Strain along [11-20] under uniaxial stress required for a chosen volume per atom in MoN (NiAs type)

Using Quantum ESPRESSO at the PBEsol level, we searched for the strain along [11-20] under uniaxial stress giving MoN (NiAs type) a volume per atom of 9.914 Å³, within 0.010 Å³. Calculations can only be run at the following settings: 0, +1.5, +3 and +4.5 %.

We started at 0 %, which gives 9.759 Å³.

Stretching a crystal usually gives it more volume, as is well established. With the value too low, the search moves to +3 % and obtains 9.908 Å³.

This is close enough to 9.914 Å³, and the search ends after two runs.